# On the biaxial strain in the (001) plane required for a chosen mean nearest-neighbour distance in Li6ZnO4 (P4_2/nmc)

The aim is to find the biaxial strain in the (001) plane at which Li6ZnO4 (P4_2/nmc) has a mean nearest-neighbour distance of 1.969 Å, to within 0.001 Å. Each run uses rigid-ion Morse in LAMMPS. No setting other than 0, +0.5, +1 and +1.5 % is available for a run.

A first calculation at 0 % yields 1.967 Å.
The current result is too low, and stretching a crystal usually moves its atoms apart. This points to +1 % as the next setting. The run there gives 1.972 Å.
By a linear estimate from the two most recent runs, the target lies at about +0.40 %. At +0.5 %, the nearest available setting, the result is 1.969 Å.
With the target at 1.969 Å, the result falls within the tolerance. The search therefore stops.